Search for a target change in volume per atom among hafnium-doped crystals that contain carbon

The aim is to find which of 16 hafnium-doped crystals that contain carbon has a change in volume per atom of 1.8 %, within 0.1 %. The change in volume per atom is calculated for one candidate at a time with PBE in VASP. From earlier calculations, the distance to the site's neighbours of each candidate is known. The values are given in the following table.

| candidate | crystal structure | defect | mean distance to neighbours (Å) |
|---|---|---|---|
| LaB4C2 | Amm2 | Hf-doped, cell of 28 atoms | 2.998 |
| TaNbC2 | P-3m1 | Hf-doped, cell of 32 atoms | 2.221 |
| Ta2NbSiC2 | I4mm | Hf-doped, cell of 30 atoms | 2.227 |
| ZrWC | P3m1 | Hf-doped, cell of 27 atoms | 2.272 |
| ZrTiC2 | R-3m | Hf-doped, cell of 28 atoms | 2.299 |
| Ti8C5 | R-3m | Hf-doped, cell of 26 atoms | 2.222 |
| Ti2CN | R-3m | Hf-doped, cell of 28 atoms | 2.205 |
| TiTaCN | P4/mmm | Hf-doped, cell of 32 atoms | 2.234 |
| YC2 | Immm | Hf-doped, +1% biaxial strain in the (100) plane, cell of 24 atoms | 2.530 |
| Ta2NbC2 | R-3m | Hf-doped, cell of 35 atoms | 2.226 |
| KYC4 | C2/m | Hf-doped, cell of 36 atoms | 2.329 |
| NbW2CN2 | P3m1 | Hf-doped, cell of 24 atoms | 2.305 |
| TiTaNbC3 | P3m1 | Hf-doped, cell of 24 atoms | 2.257 |
| Ta5NbC6 | P2/m | Hf-doped, cell of 24 atoms | 2.273 |
| ZrNb3C4 | R-3m | Hf-doped, cell of 32 atoms | 2.281 |
| ZrNbC2 | P4/mmm | Hf-doped, cell of 32 atoms | 2.280 |

Earlier results for hafnium-doped crystals that contain carbon show that those with a larger distance to the site's neighbours mostly have a smaller change in volume per atom. This was used to guide the choice.

For the first candidate, Hf-doped LaB4C2, the result is −1.2 %.

The value is under the target. Next is Hf-doped YC2, whose distance to the site's neighbours is smaller, at 2.530 Å. The result is −1.8 %.

The result for Hf-doped YC2 moved away from the target, against the rule of thumb. The distance to the site's neighbours therefore does not determine the result alone. Since the value is too low, the next candidate should have a smaller distance to the site's neighbours. Hf-doped Ti2CN (2.205 Å) is chosen and gives 1.9 %.

The result matches the target of 1.8 %, so this is the crystal sought. The search took three runs.